The question for Ru (hcp) is at which uniaxial strain along x its volume per atom reaches 13.21 Å³, within 0.06 Å³. We answer it with r2SCAN calculations in the unnamed plane-wave code. Keep in mind that the calculations can only be done at -2.5, -1.29, 0, +5.47 and +5.75 %.

First up is +5.47 %, giving 14.26 Å³.

So far the result is too high. We know that stretching a crystal usually gives it more volume, so that points to -1.29 % as the next setting. It gives 13.34 Å³.

From the last two runs, a linear estimate lands at about -2.25 %. The closest setting we can use is -2.5 %. Result: 13.18 Å³.

Good enough: it is inside the tolerance band around 13.21 Å³, so no further runs are needed.